### Which of the crystals that contain nitrogen has the wanted maximum zone-centre phonon frequency without LO shift

The question is this. Which of 11 crystals that contain nitrogen has a maximum zone-centre phonon frequency without LO shift of 697.5 cm⁻¹, within 20.0 cm⁻¹? The maximum zone-centre phonon frequency without LO shift is calculated for one candidate at a time, with PBEsol in VASP. Earlier calculations give the mean nearest-neighbour distance for every candidate. The following table lists them.

| candidate | structure | mean nearest-neighbour distance (Å) |
|---|---|---|
| MgGa2GeN4 | Pmm2 | 1.886 |
| Y3HfN4 | Cmmm | 2.325 |
| ScAl2GaN4 | P3m1 | 1.926 |
| InBSbN | R3m | 1.887 |
| Sr6BiAsN2 | Fm-3m | 2.771 |
| Ta2VN3 | P-6m2 | 2.151 |
| Ge2N2O | Imm2 | 1.793 |
| Nb3CN2 | I4/mmm | 2.176 |
| Ti3N | P6_322 | 2.053 |
| HfIn3N4 | Pm-3m | 2.328 |
| Ga2InN3 | P3m1 | 1.968 |

The choice is guided by a trend. For crystals that contain nitrogen, those with a larger mean nearest-neighbour distance mostly show a lower maximum zone-centre phonon frequency without LO shift.

The starting candidate is Ti3N. The value obtained is 600.9 cm⁻¹.

Too low. We move to a smaller mean nearest-neighbour distance and select MgGa2GeN4, with 1.886 Å. There the value is 754.8 cm⁻¹.

A straight line through the two latest results suggests a mean nearest-neighbour distance of about 1.948 Å. Since Ga2InN3 lies nearest, at 1.968 Å, it is calculated next. The value is 693.3 cm⁻¹.

This crystal meets the requirement, and the search ends.